At what pressure does the lattice parameter a of Ir (fcc) reach 3.819 Å, to within 0.001 Å? This question is addressed here by calculations with revTPSS in VASP. The set of settings at which calculations were possible is limited to 0, 1.5, 3 and 4.5 GPa.

Calculated at 0 GPa, the value is 3.832 Å.

Given that the present result is too high, and given that pressure usually shortens the lattice parameters, the appropriate next setting is 3 GPa. It gives 3.823 Å.

A straight line through the preceding two runs meets the target at approximately 4.3 GPa. Since 4.5 GPa is the nearest setting available, the calculation is made there, giving 3.818 Å.

With this result inside the tolerance, the search is complete after three runs.